Search over biaxial strain in the (11-20) plane for a target density in NbN (WC type)

This section determines the biaxial strain in the (11-20) plane that gives NbN (WC type) a density of 8.10 g/cm³, within 0.02 g/cm³, from PET-OMAD-S calculations in UPET 0.3.1. The available settings are limited to -2, -1, 0, +1 and +2 %.

The first run, at 0 %, gives 8.32 g/cm³.

The current value is too high. Since stretching a crystal usually lowers its density, the next run uses +1 % and gives 8.21 g/cm³.

The last two runs define a straight line that meets the target at about +2.0 %. We therefore calculate at +2 %, the nearest option, which gives 8.09 g/cm³.

This value is within the tolerance, which ends the search.